Task: among 13 crystals of space group P2 that contain oxygen, find one with a density of 6.62 g/cm³ (tolerance 0.07 g/cm³). Method: PBEsol, in SIESTA, one candidate per run.

Each candidate, with its mean atomic mass, which is already known:

```
candidate   mean atomic mass (u)
LaYTaNbO8                  52.47
Nb2GaInO8                  41.53
ZrHfSiO6                   43.75
HfTiMo2O8                  45.52
YScTa2O8                   51.98
Hf2TiTaO8                  59.48
Hf2TiVO8                   48.65
HfTiVMoO8                  41.77
ZrHf2TiO8                  52.01
LaScTaNbO8                 48.81
Hf2TiNbO8                  52.15
LaTiTaNbO8                 49.05
LaYTa2O8                   59.81
```

For crystals of space group P2 that contain oxygen, earlier results indicate that mean atomic mass and density mostly rise together: a higher mean atomic mass usually means a higher density. The next candidate is picked on this basis. First, Hf2TiTaO8. Result: 7.54 g/cm³. Too high, so a crystal with a lower mean atomic mass is next: LaYTaNbO8, with mean atomic mass 52.47 u. It gives 6.79 g/cm³. Estimate (straight line, last two results): mean atomic mass of 50.88 u. Remaining candidate closest to it: YScTa2O8, 51.98 u. Result: 7.26 g/cm³. With YScTa2O8, the result moved away from the target. The rule of thumb fails here, so mean atomic mass is not the only factor. The search continues. Since the last result is too high, the next candidate has a lower mean atomic mass: Hf2TiVO8, at 48.65 u, giving 6.51 g/cm³. The last two results, joined by a straight line, place the target near a mean atomic mass of 49.14 u. LaTiTaNbO8, with 49.05 u, comes nearest and gives 6.57 g/cm³. The result matches the target 6.62 g/cm³, so this is the crystal looked for. The search stops after five runs.